**ZnTe (zinc blende): lattice parameter a as a function of pressure**

The question addressed was at what pressure the lattice parameter a of ZnTe (zinc blende) would be 5.982 Å, with a tolerance of 0.006 Å. It was answered by a series of bond-order calculations in LAMMPS. The calculations were restricted to 0, 1.5, 3 and 4.5 GPa, and no other settings were available.

The first run, at 0 GPa, gave 6.029 Å.

The current value was too high, and because pressure usually shortens the lattice parameters, the search turned to the side this implied. At 1.5 GPa the result was 5.981 Å. This met the target of 5.982 Å within the tolerance, and no further runs were made.